Which of 12 crystals that contain lanthanum reaches a formation energy of -0.319 eV/atom within 0.070 eV/atom? I address this with PBE calculations in GPAW, one candidate after another. For each candidate, earlier calculations provide the mean nearest-neighbour distance, which I list below.

| candidate | structure | mean nearest-neighbour distance (Å) |
|---|---|---|
| LaSn2Pb | P4/mmm | 3.44 |
| LaCu2Si2 | I4/mmm | 2.59 |
| La4Se3S2O2 | Amm2 | 2.56 |
| LaAl4 | I4/mmm | 2.76 |
| LaRhSi3 | I4mm | 2.55 |
| La2GaCu | P4/mmm | 3.21 |
| LaVSO2 | P4/mmm | 2.23 |
| Ba2LaTaO6 | C2/m | 2.20 |
| LaSi2 | P6/mmm | 2.68 |
| LaTiTeO2 | P4/mmm | 2.39 |
| LaNiPt4 | Cmmm | 2.70 |
| La2Be3As3P | Amm2 | 2.37 |

I guide the selection by a trend seen in earlier results for crystals that contain lanthanum: a larger mean nearest-neighbour distance mostly comes with a higher formation energy. I start with Ba2LaTaO6, whose formation energy comes out as -3.065 eV/atom. With the result below the target, I move to La2GaCu, whose mean nearest-neighbour distance of 3.21 Å is larger. The calculation gives -0.351 eV/atom. The value agrees with -0.319 eV/atom within the tolerance, so this crystal is the answer to the search.